Search over strain along [100] under uniaxial stress for the minimum direct gap of Rb2CaHfSe4 (C2/m)

At which strain along [100] under uniaxial stress does the minimum direct gap of Rb2CaHfSe4 (C2/m) reach 2.138 eV, within 0.007 eV? Calculations with GLLB-SC in GPAW 26.7.0 answer this. The crystal structures were relaxed with PBEsol before these calculations. The data set covers 0, +1.2, +2.4 and +3.6 % and no other settings.

The first run, at 0 %, gives 2.235 eV. The first run used a setting at one end of the range. Its result was too high. Only settings on one side are left. The next run uses +2.4 % and gives 2.136 eV. This is within the tolerance. The search ends here.